The question is which strain along [1-100] under uniaxial stress brings the minimum direct gap of Ga5In2P7 (R3m) to 1.26 eV, within 0.02 eV. Calculations with r2SCAN in VASP answer it. Before these calculations, all structures had been relaxed with PBEsol. The available settings are limited to 0, +1.5, +3 and +4.5 %.

At 0 % the result is 1.39 eV.

Run one sat at the edge of the available settings and came out too high. With one side left to search, +3 % is next. Result: 1.11 eV.

By a linear estimate the target lies at about +1.4 %. The next run is at the nearest available setting, +1.5 %: 1.26 eV.

The target was 1.26 eV. This result is within tolerance, and the search stops here.